# Search for a target electron affinity among films with (11-20) faces that contain phosphorus

Using PBE in GPAW with local orbitals, the electron affinity is calculated for candidates from a set of 9 films with (11-20) faces that contain phosphorus, one after another, until one reaches 4.627 eV within 0.020 eV. Earlier calculations give the band gap of each candidate, as listed in the following table.

| candidate | crystal structure | film | band gap (eV) |
|---|---|---|---|
| AlInAsP(11-20) | R3m | 10.3 Å | 0.9 |
| ZnGeAsP(11-20) | R3m | 8.0 Å | 0.3 |
| BeGeAsP(11-20) | R3m | 3.8 Å | 1.2 |
| AlInSbP(11-20) | R3m | 6.4 Å | 0.2 |
| Mg2PBr(11-20) | R3m | 4.2 Å | 1.9 |
| InP(11-20) | wurtzite | 14.7 Å | 1.1 |
| B2PN(11-20) | R3m | 7.3 Å | 0.2 |
| In2SbP(11-20) | R3m | 6.7 Å | 0.5 |
| In6BiSb3P2(11-20) | – | 7 Å, P at the surface | 0.4 |

Earlier results for films with (11-20) faces that contain phosphorus indicate that the band gap and the electron affinity mostly move in opposite directions. Candidates with a larger band gap are therefore expected to have a smaller electron affinity.

The calculation for AlInAsP(11-20), the first candidate, gives 4.123 eV.

The result lies below the target, so the search turns to AlInSbP(11-20), whose band gap of 0.2 eV is smaller. Its calculated value is 4.614 eV.

This crystal meets the target of 4.627 eV within the tolerance, and the search ends after two runs.